Search among crystals that contain antimony for a specified volume per atom

The aim of this search is to identify, among 10 crystals that contain antimony, one whose volume per atom equals 27.61 Å³ to within 0.60 Å³. Each candidate was calculated individually with GPAW 26.7.0 at the PBEsol level. For all candidates, the mean atomic mass is available beforehand, as listed below.

```
candidate	structure	mean atomic mass (u)
Al2GaIn2Sb5	Cm	96
Ge2Sb2Te3SeS	Cm	98
AlGaIn2SbAs3	Pmm2	84
Li3Sb	P4/mmm	36
CoSb2O6	P4_2/mnm	44
Cu5Ag4Sn2Sb	Cm	92
Ge4Sb2IBr	Cm	93
Ge2BiSbTe5	P1	124
Sn2Sb2O7	P2_1/c	54
Al2GaInSb3As	Pm	85
```

For crystals that contain antimony, earlier calculations indicate that the volume per atom is mostly larger where the mean atomic mass is higher. This relation informed the order in which candidates were examined.

1. The first calculation, for Sn2Sb2O7, yields a volume per atom of 18.77 Å³.
2. Being below the target, this result points to a higher mean atomic mass. Cu5Ag4Sn2Sb, with 92 u, was therefore calculated next and gives 15.99 Å³.
3. The calculation for Cu5Ag4Sn2Sb runs counter to the rule of thumb, indicating that factors other than the mean atomic mass also play a role. Since the result is too low, a candidate with a higher mean atomic mass was selected, namely Ge2BiSbTe5 (124 u), which gives 30.43 Å³.
4. The value lies above the target. The next candidate, Ge2Sb2Te3SeS, has a lower mean atomic mass of 98 u and yields 27.88 Å³.

The search is thus completed with Ge2Sb2Te3SeS, whose value of 27.88 Å³ meets the target, after four runs.